Target: a density of 5.48 g/cm³ for Ge5Sn (Cm), give or take 0.01 g/cm³. The setting to find is the pressure. Calculations are done with r2SCAN in VASP 6.6.1. The available settings are 0.5, 1, 1.5 and 2 GPa. There are no runs at any other setting.

We start at 0.5 GPa. That gives 5.43 g/cm³.

Current value: too low. The physics says that pressure raises the density, so the next setting is 1.5 GPa, and it yields 5.51 g/cm³.

On a straight line through the last two results, the target sits at about 1.13 GPa. At 1 GPa, the nearest setting, we get 5.47 g/cm³.

That is within the tolerance, so the search stops here.